The isotopically pure lattice thermal conductivity at 300 K of MgCO3 (R-3c) should come to 16.9 W/(m K) (tolerance 0.1 W/(m K)). The biaxial strain in the (0001) plane is varied, and each setting is calculated with PBEsol in VASP. We can set up runs at -0.75, 0, +0.75 and +1.5 % and at no other setting.

Run 1, at 0 %, yields 16.2 W/(m K).

The value is below the target. To learn the direction, +1.5 % is tried next and gives 14.6 W/(m K).

Straight-line estimate: −0.66 %. The run at −0.75 %, nearest to it, yields 16.9 W/(m K).

This meets the target of 16.9 W/(m K). Search ends.